# How to pick, from crystals of space group Im-3m, a crystal with a given density

This search asks which of 12 crystals of space group Im-3m reaches a density of 5.10 g/cm³, with a tolerance of 0.30 g/cm³. The calculations use PBE in VASP 6.6.1 and treat the candidates one by one. The table below gives the mean atomic mass of each candidate, a value we already know before the search begins.

```
candidate  mean atomic mass (u)
Cr3B4                     28.46
Si7Sn                     39.41
Ag4Cl                     93.39
WGe4                      94.87
Sn4Se                    110.76
Mg3SnO4                   31.95
Al4Ag                     43.16
As                        74.92
Ta4Br                    160.74
PbH6                      30.46
Hf4Cl                    149.88
CaF7                      21.63
```

Earlier results for crystals of space group Im-3m show that those with a higher mean atomic mass mostly have a higher density as well, and we can use this to guide our choice. Our first choice is Sn4Se. Its density turns out to be 5.82 g/cm³. Since the result is too high, the next candidate should have a lower mean atomic mass. WGe4, at 94.87 u, gives 7.56 g/cm³. For WGe4 the rule of thumb fails, since the value moved away from the target. We keep in mind that the mean atomic mass is not all that counts and continue. Since the result is too high, the next candidate should have a lower mean atomic mass. Al4Ag, at 43.16 u, gives 3.40 g/cm³. From a linear estimate based on the last two results, the target lies at a mean atomic mass of about 64.29 u. Among those left, As is nearest (74.92 u) and gives 5.25 g/cm³. With this result we have found the crystal we were after, and no further calculations are needed. In total, the search for 5.10 g/cm³ took four runs.